## The strain along [111] under uniaxial stress at which MnGaNi2 (Heusler) reaches a given volume per atom

This part of the data set asks at which strain along [111] under uniaxial stress the volume per atom of MnGaNi2 (Heusler) reaches 11.662 Å³, within 0.010 Å³. The answer comes from calculations with PBEsol in VASP 6.6.1. Within this data set, results can only be looked up at -1.5, -0.75, 0, +0.75 and +1.5 %.

The first run, at -1.5 %, gives 11.563 Å³. The current value is too low, and stretching a crystal usually gives it more volume. The search therefore moves to -0.75 %, which gives 11.611 Å³. The last two runs define a straight line that meets the target at about +0.05 %. The nearest setting available is 0 %, where the calculation gives 11.661 Å³. Since this falls within the tolerance, the search is complete.